Adjustment of the maximum zone-centre phonon frequency without LO shift of ZrO2 (fluorite) through the pressure

Calculations with r2SCAN, performed in VASP, are used to find the pressure that brings the maximum zone-centre phonon frequency without LO shift of ZrO2 (fluorite) to 623 cm⁻¹ within 2 cm⁻¹. The settings accessible to the calculations are restricted to 0, 4, 8, 12 and 16 GPa.

The search is started at 0 GPa, which yields 574 cm⁻¹.
With the first run placed at the extreme setting and its value too low, all remaining candidates lay on one side. Of these, 4 GPa was calculated next and yielded 587 cm⁻¹.
A straight line through the last two results reaches the target at about 15.1 GPa. The nearest available setting, 16 GPa, gives 623 cm⁻¹.
The target value, 623 cm⁻¹, is thus reached within the tolerance, and the search was stopped.